This search concerns SiGe (Ama2): which strain along [100] under uniaxial stress gives a volume per atom of 21.30 Å³, within 0.02 Å³? Each run is a PET-MAD-S 1.6 calculation in UPET 0.3.1. We can only run the calculations at -1.6, -0.8, 0, +0.8 and +1.6 %.

The first run, at +0.8 %, gives 21.49 Å³.

So far the result is too high. We know that stretching a crystal usually gives it more volume, so the next run uses 0 %. It gives 21.40 Å³.

Following a straight line through the two latest results, the target should lie near −0.89 %. The run at −0.8 %, the nearest setting, gives 21.31 Å³.

The value lies within the tolerance of the target, so no further runs are needed.